At which biaxial strain in the (001) plane does the volume per atom of Ti2Ag (I4/mmm) come to 16.70 Å³? We accept results within 0.02 Å³. The calculations use PBEsol in GPAW. Only the following settings are possible for the runs: -1.5, 0, +1.5 and +3 %.

We begin with a run at 0 %. It gives 16.58 Å³. It is known that stretching a crystal usually gives it more volume. The current value is too low, so the next setting was +1.5 %. This run gave 16.70 Å³. So the target of 16.70 Å³ is met within the tolerance. It took two runs.